This section finds, by PBE calculations in Quantum ESPRESSO, the biaxial strain in the (010) plane at which the band gap of SiCO4 (P2_1) comes within 0.010 eV of 6.362 eV. Calculations are available only at 0, +0.8, +1.6 and +2.4 %.

The search begins at +1.6 % with a result of 6.286 eV. Below target, direction unknown. A second run at +0.8 % gives 6.341 eV.

Right direction, insufficient step. Continuing to 0 % gives 6.393 eV. The search ends without a match. Settings 0 % and +0.8 % are neighbours and their results enclose 6.362 eV, yet both fall outside the tolerance. Closest: +0.8 %, 6.341 eV. Interpolated setting for the target: about +0.48 %.

All runs described above are listed below in the order in which they were carried out.

```
strain (%)	band gap (eV)
1.6	6.286
0.8	6.341
0	6.393
```